For CoPdO2 (R-3m), we searched for the strain along [0001] under uniaxial stress at which the mean nearest-neighbour distance equals 1.9121 Å to within 0.0010 Å, using PBEsol as implemented in VASP. Only the settings -2, -1, 0, +1 and +2 % are accessible in these calculations.

We started at 0 %, which gives 1.9093 Å. Our value is too low. We know that stretching a crystal usually moves its atoms apart, so the next setting to try is +2 %, and it yields 1.9211 Å.

The results at 0 % and +2 % bracket the target. A run at +1 %, in between, yields 1.9151 Å. The target of 1.9121 Å lies between the results for the neighbouring settings 0 % and +1 %, but neither result is within the tolerance. The closest is 0 %, with 1.9093 Å. A straight line between the two results reaches the target at about +0.5 %.